## Finding a crystal with a target ionisation energy among single layers

Among 10 single layers, we look for an ionisation energy of 5.84 eV, within 0.07 eV, by computing one candidate at a time with PBE0@PBE in GPAW. A preceding relaxation with PBE+D3(BJ) provides the crystal structures used here. The table below gives the band gap of every candidate from earlier calculations.

\begin{tabular}{lr}
\hline
candidate & band gap (eV) \\
\hline
Bi2Te2Se & 1.96 \\
MoSe2 & 2.80 \\
Na2SnH6O6 & 6.39 \\
GeP & 2.98 \\
P2S3 & 3.95 \\
GaSe & 3.54 \\
HfSe2 & 1.98 \\
GaTeCl & 3.78 \\
PtO2 & 3.98 \\
PtSnS4 & 2.75 \\
\hline
\end{tabular}

For single layers, a larger band gap mostly goes with a higher ionisation energy in earlier results. We use this trend to choose the next candidate.

For P2S3, the first candidate, the calculation gives 6.61 eV.

A smaller band gap should lower the result, so we calculate MoSe2, with 2.80 eV, and find 5.85 eV.

The crystal thus meets the target of 5.84 eV, and no further candidate is needed.